Which of 12 crystals of space group P-43m has an effective hole mass of 0.638 mₑ, within 0.040 mₑ? We calculate the effective hole mass candidate by candidate with r2SCAN in the unnamed code.

The following table gives the minimum direct gap of the candidates, as obtained in earlier calculations.

```
candidate   minimum direct gap (eV)
B4PN3                         2.112
AlB3P4                        1.220
GaAl3N4                       4.007
Al4Sb3As                      1.310
Si3SnC4                       2.089
GeC7                          2.763
Na3VTe4                       1.403
Li3VTe4                       1.344
Y3ZnTlP4                      2.036
NaSrIn3P4                     0.638
Al4SbAs3                      1.106
Na4Zn4AsP3                    0.886
```

Among crystals of space group P-43m, a larger minimum direct gap mostly goes with a larger effective hole mass, according to earlier results. We use this to pick the next candidate.

We begin with B4PN3 and find 0.410 mₑ. Since the result is too low, we go to a larger minimum direct gap: GeC7, at 2.763 eV, gives 0.331 mₑ. For GeC7 the value moves the wrong way. The minimum direct gap guides the search only in part, and we continue. To raise the result, we pick GaAl3N4, whose minimum direct gap is larger at 4.007 eV. The calculation gives 0.643 mₑ. With its value inside the tolerance around the target of 0.638 mₑ, this crystal completes the search after three runs.